Which of 12 crystals of three elements has a maximum zone-centre phonon frequency without LO shift of 619 cm⁻¹, within 20 cm⁻¹? The maximum zone-centre phonon frequency without LO shift is calculated one candidate at a time with r2SCAN in VASP.

The mean nearest-neighbour distance of each candidate is known from earlier calculations:

```
candidate,mean nearest-neighbour distance (Å)
BaGeF6 (R-3m),1.930
In2SbAs (P3m1),2.700
Sc2GaN3 (Immm),2.176
Hg3SeS2 (P3m1),2.587
ZrPtGe (half-Heusler),2.672
Al4As3P (P-43m),2.415
Cd5Te3Se2 (I-4m2),2.743
Mg2AgSb (Heusler),3.022
MnAlRu2 (Heusler),2.577
MgSiAs2 (P3m1),2.375
Cd4Te3Se (P3m1),2.769
ScInN2 (R3m),2.117
```

The choice is guided by earlier results for crystals of three elements. In these, the maximum zone-centre phonon frequency without LO shift is mostly lower where the mean nearest-neighbour distance is larger.

A first calculation on MgSiAs2 gives 455 cm⁻¹. To bring the value up, a crystal with a smaller mean nearest-neighbour distance is chosen. This is ScInN2 (2.117 Å), which gives 595 cm⁻¹. The result falls short of the target. We move to BaGeF6, with a smaller mean nearest-neighbour distance of 1.930 Å, and get 627 cm⁻¹. This crystal matches the target. No further candidates are needed.